The task is to find the biaxial strain in the (0001) plane at which Ge (P6_3/mmc) has a maximum zone-centre phonon frequency without LO shift of 223.75 cm⁻¹, within 0.80 cm⁻¹. The runs use GFN1-xTB in tblite 0.8.0. The setting must be one of -0.75, 0, +0.75 and +1.5 %, as no other runs are possible.

At 0 %, the first run gives 231.59 cm⁻¹. The result lies above the target. To find the direction, a second run is made at −0.75 %: 238.68 cm⁻¹. The straight line through the last two points meets the target near +0.83 %. Next, then, is +0.75 %, with 228.41 cm⁻¹. From the last two runs, a linear estimate gives about +1.43 %. Of the settings available, +1.5 % is nearest: 223.22 cm⁻¹. Since this lies within the tolerance of the target value, no further runs are needed.

Below is a summary of all runs, kept in the order in which they were performed.

| strain (%) | max. phonon at Γ, no LO shift (cm⁻¹) |
|---|---|
| 0 | 231.59 |
| −0.75 | 238.68 |
| 0.75 | 228.41 |
| 1.5 | 223.22 |